**A target shear modulus among crystals of space group Immm**

Candidates: 15 crystals of space group Immm. Target shear modulus: 41.9 GPa, within 6.0 GPa. Method: MACE-MPA-0 in MACE, one candidate at a time.

Earlier calculations supply the mean nearest-neighbour distance for each candidate. The table below gives them.

| candidate | mean nearest-neighbour distance (Å) |
|---|---|
| Sr2CuS2O | 2.3822 |
| Hf2TeN2 | 2.2802 |
| ReB4 | 1.8885 |
| Y2ScSb3 | 3.0226 |
| Sc2AlN3 | 2.1346 |
| Li9SbAs2 | 2.6796 |
| Zr2MoN3 | 2.2478 |
| YIn2N3 | 2.3593 |
| ZrVB4 | 1.9863 |
| Y3As2P | 2.8731 |
| Ta2VC3 | 2.1637 |
| CrReO4 | 1.9468 |
| HfSi2SnO8 | 1.8508 |
| YScB4 | 2.0962 |
| TiNb2N3 | 2.1486 |

For crystals of space group Immm, mean nearest-neighbour distance and shear modulus tend to move in opposite directions. Earlier results show a larger mean nearest-neighbour distance mostly paired with a lower shear modulus. This steers the choice.

The search starts with HfSi2SnO8. The result is 128.1 GPa. Too high. Sr2CuS2O, with a larger mean nearest-neighbour distance of 2.3822 Å, comes next. It yields 22.1 GPa. Fitting a straight line to the last two points gives a mean nearest-neighbour distance of about 2.2829 Å. Hf2TeN2, at 2.2802 Å, is the nearest match left. It yields 39.7 GPa. This is the crystal sought. The search ends.